A target mean nearest-neighbour distance among crystals that contain titanium

Search among 15 crystals that contain titanium for one with a mean nearest-neighbour distance of 1.8991 Å, with a tolerance of 0.0200 Å. The mean nearest-neighbour distance of each candidate is calculated in turn, with rigid-ion Morse in LAMMPS. Below, each candidate with its mean atomic mass, which is known beforehand.

```json
[
  {"candidate": "TiSi2O6 (C2)", "mean atomic mass (u)": 22.23},
  {"candidate": "Ba3ZrTi2O9 (P-3m1)", "mean atomic mass (u)": 49.53},
  {"candidate": "Ba4Zr3TiO12 (Im-3m)", "mean atomic mass (u)": 53.14},
  {"candidate": "TiSiO4 (Ima2)", "mean atomic mass (u)": 23.32},
  {"candidate": "Ba2CaTi3O9 (P4/mmm)", "mean atomic mass (u)": 40.16},
  {"candidate": "TiSiGe2O8 (Pmmn)", "mean atomic mass (u)": 29.10},
  {"candidate": "BaZrTi2O7 (Imma)", "mean atomic mass (u)": 39.66},
  {"candidate": "BaSrZrTiO6 (Pmmm)", "mean atomic mass (u)": 46.00},
  {"candidate": "CaMgTi2O6 (Imm2)", "mean atomic mass (u)": 25.61},
  {"candidate": "TiMnZnO4 (Imma)", "mean atomic mass (u)": 33.17},
  {"candidate": "ZrTiO4 (I4_1/amd)", "mean atomic mass (u)": 33.85},
  {"candidate": "BaSrTiSnO6 (P4mm)", "mean atomic mass (u)": 48.75},
  {"candidate": "ZrTiO4 (I-4m2)", "mean atomic mass (u)": 33.85},
  {"candidate": "Sr3ZrTi2O9 (P4/mmm)", "mean atomic mass (u)": 39.59},
  {"candidate": "BaSc2TiO6 (R32)", "mean atomic mass (u)": 37.11}
]
```

Among crystals that contain titanium, a higher mean atomic mass has mostly gone with a larger mean nearest-neighbour distance in earlier results, so the choice is made with that in mind.

For BaSc2TiO6, the first candidate, the calculated mean nearest-neighbour distance is 1.9985 Å. With the value too high, TiMnZnO4 comes next for its lower mean atomic mass of 33.17 u, and it gives 1.9746 Å. Too high. Next is TiSiGe2O8, which has a lower mean atomic mass (29.10 u), giving 1.8640 Å. No crystal found for the target of 1.8991 Å. According to the guiding rule and the results collected, a suitable crystal would have its mean atomic mass somewhere from 29.10 u to 33.17 u. None of the remaining untried candidates has a mean atomic mass in that window. Closest was TiSiGe2O8, at 1.8640 Å.